# Selecting a crystal with a set band gap from crystals of three elements

Which of 10 crystals of three elements has a band gap of 6.07 eV, within 0.10 eV? Candidates are calculated one at a time with HSE06@PBE in GPAW. Structure relaxation was done separately, with PBEsol. The mean atomic mass is available for all candidates beforehand:

```
candidate  structure  mean atomic mass (u)
SiGeO4          C2/c                  27.5
YGaO3         I4/mcm                  41.3
Cs2IBr       Heusler                 118.2
Al2Si2O7        C2/c                  20.2
K7LiS4         P-43m                  34.1
Tl2BrCl         Imma                 131.0
Mg5Cd3S8        P222                  44.7
Ga6AsN5         P31m                  46.9
WBi2O6          Aea2                  77.5
Mg3CdS4        P-6m2                  39.2
```

In earlier results on crystals of three elements, mean atomic masses and band gaps mostly move in opposite directions, a higher mean atomic mass going with a smaller band gap. The search relies on this.

WBi2O6 comes first and gives 3.38 eV. Since the value is too low, the next candidate is Al2Si2O7, whose mean atomic mass is lower (20.2 u). Result: 7.11 eV. From a straight line through the last two runs, the target lies near a mean atomic mass of 36.2 u. K7LiS4 (34.1 u) is nearest among the rest and gives 3.34 eV. A straight line through the last two results puts the target at a mean atomic mass of about 24.0 u. Of the remaining candidates, SiGeO4 comes nearest (27.5 u) and gives 6.09 eV. With this crystal the target 6.07 eV is met, and the search ends after four runs.